For BaSr2Ti3O9 (P-3m1), we search for the share of Ti replaced by Sn that gives a density of 5.30 g/cm³ within 0.05 g/cm³, using PBE in VASP. For this question, the data set offers runs at 0, 33.3, 66.7 and 100 % and nowhere else.

The first run, at 66.7 %, gives 6.05 g/cm³. Too high, but one run leaves the direction unknown. We therefore run at 0 %, which yields 5.31 g/cm³. The result is close enough to the target, and no further run is needed.